I search for the strain along [001] under uniaxial stress at which the minimum direct gap of GeO2 (rutile) comes to 3.78 eV, accepting a deviation of 0.02 eV. Each run is a G0W0@PBEsol calculation in VASP. The structures used here had already been relaxed with PBEsol. For the calculations, I am limited to -1.5, -0.75, 0, +0.75 and +1.5 %.

The first run, at 0 %, gives 3.67 eV.
The value is below the target. To learn which direction raises it, I run a second point at +0.75 % and get 3.56 eV.
From the last two points, a straight line gives roughly -0.75 %. The closest setting I can use is -0.75 %, and it gives 3.77 eV.
The result lies within the tolerance, and I end the search.

The table below lists every run I made, in the order I made them.

<table>
<tr><th>strain (%)</th><th>minimum direct gap (eV)</th></tr>
<tr><td>0</td><td>3.67</td></tr>
<tr><td>0.75</td><td>3.56</td></tr>
<tr><td>-0.75</td><td>3.77</td></tr>
</table>